**The volume per atom of crystals that contain rubidium: a search for a given value**

Among 11 crystals that contain rubidium, a crystal with a volume per atom of 20.97 Å³, within 0.80 Å³, was sought. Candidates were calculated one after another with WC in GPAW. For all candidates, the mean atomic mass had already been established. It is listed below.

```
candidate          structure  mean atomic mass (u)
RbNbO3      cubic perovskite                 45.27
RbHgF3      cubic perovskite                 68.61
Rb2InAuBr6             Fm-3m                 96.22
Rb2KBiF6               Fm-3m                 53.30
Rb2PtSi2               P-3m1                 84.44
RbBi2            cubic Laves                167.81
RbBiTe2                 R-3m                137.41
Rb2CdHgF6              Fm-3m                 59.79
Rb2PdCl6               Fm-3m                 54.45
RbBiS2                  R-3m                 89.64
RbBrO3                   R3m                 42.67
```

The choice was guided by earlier results for crystals that contain rubidium, in which a higher mean atomic mass mostly went with a larger volume per atom.

Starting with Rb2PdCl6, the volume per atom was found to be 26.51 Å³. Since the result was too high, the next candidate was chosen with a lower mean atomic mass. This was RbBrO3 (42.67 u), which gave 17.95 Å³. From the last two results, a straight line suggested a mean atomic mass of about 46.83 u. Among those left, RbNbO3 was nearest at 45.27 u, and its result was 13.01 Å³. The calculation for RbNbO3 did not follow the rule of thumb and led away from the target, so the mean atomic mass was not the only factor. Further candidates were then tried. To bring the value up, the search moved to a higher mean atomic mass: Rb2KBiF6, with 53.30 u, gave 21.46 Å³. The search therefore ended with this crystal, which came within the tolerance of the target.